At which pressure does the volume per atom of ErSc (WC type) reach 24.07 Å³, within 0.20 Å³? Calculations with PBEsol in VASP 6.6.1 are used to answer this question. Within this study, a crystal can be computed at 0, 2, 4, 6 and 8 GPa only.

A first calculation at 0 GPa yields 26.31 Å³. It is well established that pressure lowers the volume per atom. As the current result was too high, the setting 2 GPa was the sensible next choice, and it returned 25.08 Å³. Drawing a straight line through the last two points places the target near 3.6 GPa. The run is made at 4 GPa, the nearest possible setting, and returns 24.03 Å³. That is close enough to the target of 24.07 Å³, so the search stops after three runs.